Using Quantum ESPRESSO with PBE, the search determines the thickness of a film with (110) faces at which the minimum direct gap of Ca4ZnO5 (I4/m) equals 2.08 eV, within a tolerance of 0.01 eV. No runs can be made between the listed settings, which are 5.3, 10.6, 15.9 and 21.1 Å.

The initial run is made at 21.1 Å and returns 2.33 eV. With the starting setting at the edge of what is available and its result above the target, the search can only proceed in one direction. It moves to 15.9 Å, where the calculation returns 2.31 eV. The direction of the last step was right but its size was too small, so 10.6 Å is tried next and gives 2.23 eV. The value approached the target but did not reach it, so the next run is made further along, at 5.3 Å, giving 2.08 eV. This result lies within the tolerance around the target of 2.08 eV, so the search stops here after four runs.